Volume per atom of SrWO4 (I4_1/a) as a function of biaxial strain in the (110) plane

The goal is a volume per atom of 14.026 Å³ for SrWO4 (I4_1/a), within 0.030 Å³. The setting varied is the biaxial strain in the (110) plane. Calculations use PET-OMAD-S in UPET. Calculations are restricted to the settings -3.6, -2.4, -1.2 and 0 %.

The search starts at 0 %. The result is 14.421 Å³. The current value is too high. It is known that stretching a crystal usually gives it more volume. The search therefore moves to -2.4 %, which gives 14.023 Å³. This value lies within the tolerance. The search is complete after two runs. The exact target of 14.026 Å³ corresponds to about -2.38 %, interpolated from the runs.